**Target density for Ta (bcc): a scan over pressure**

This search looks for the pressure that brings the density of Ta (bcc) to 17.9 g/cm³. A deviation of up to 0.1 g/cm³ is accepted. All runs use PBE in GPAW 26.7.0. The set of possible settings was limited to 0, 5, 10 and 20 GPa.

The first run, at 5 GPa, gives 16.9 g/cm³.
The result so far is too low. It is known that pressure raises the density. The next run therefore uses 10 GPa. It gives 17.2 g/cm³.
A straight line through the last two runs reaches the target at about 21.7 GPa. The nearest available setting is 20 GPa. It gives 17.9 g/cm³.
The result falls within the tolerance. In total, the search took three runs.